Using the unnamed code and r2SCAN, we sought the pressure at which the volume per atom of Rb3AsF6 (Fm-3m) comes to 15.66 Å³, with a tolerance of 0.20 Å³. Runs are available only at -2, -1, 0, 0.9, 2.1, 4.5, 9, 15, 22.5 and 30 GPa.

The run at 0 GPa comes first and gives 20.22 Å³. So far the result is too high, and pressure lowers the volume per atom. The search therefore moves to 2.1 GPa, with 19.20 Å³. A straight line through the last two runs reaches the target near 9.39 GPa. The nearest available setting, 9 GPa, gives 17.18 Å³. From a straight line through the last two runs, the estimate is 14.19 GPa. The run at 15 GPa, nearest to it, gives 16.09 Å³. Continuing in the same direction to 22.5 GPa gives 15.11 Å³, since the last step was not enough. No available setting reaches 15.66 Å³ within tolerance. It lies between the results for the neighbours 15 GPa and 22.5 GPa, of which 15 GPa is closer, with 16.09 Å³. A straight line between them gives about 18.29 GPa.